This search seeks the share of Hf replaced by Nb for which HfN (rock salt) has a mean nearest-neighbour distance of 2.269 Å, with a tolerance of 0.002 Å. Each run is a SevenNet-l3i5 calculation performed in SevenNet 0.13.0. Within this study, a crystal can be evaluated at 0, 25, 50, 75 and 100 % only.

The search begins at 50 %, where the result is 2.245 Å. As the result falls short of the target and its dependence on the setting is not yet known, a second point is taken at 25 %, which gives 2.256 Å. The previous step went the right way without going far enough. A run at 0 %, beyond it, yields 2.269 Å. This is within the tolerance around the target, and no further runs are needed. The search required three runs in total.